The task is to find the biaxial strain in the (0001) plane at which GaIn3AsP3 (R3m) has a volume per atom of 26.40 Å³, give or take 0.08 Å³. We use PBE in CP2K and try one setting after another. Only -2, -1, 0, +1 and +2 % are available as settings for the runs, and any answer must be chosen from among them.

Our first calculation, at 0 %, yields 25.99 Å³.

With a value that is too low, we can use what physics tells us to pick the next setting. In this case stretching a crystal usually gives it more volume, which points toward +1 %, and that setting gives 26.38 Å³.

The result lies within the tolerance, which means the search is finished. Reaching 26.40 Å³ took two runs.